For TaNb2V2N5 (R3m), we look for the pressure at which the change in volume per atom equals -1.9 % to within 0.1 %. Each run uses PBE in Quantum ESPRESSO 7.5. We can run the calculation at 2, 4, 6 and 8 GPa, but not at any other setting.

At 4 GPa, the first result is -1.3 %. Too high, but a single run does not tell us the direction. At 6 GPa the result is -1.9 %. That meets the target of -1.9 % within the tolerance. The search ends after two runs.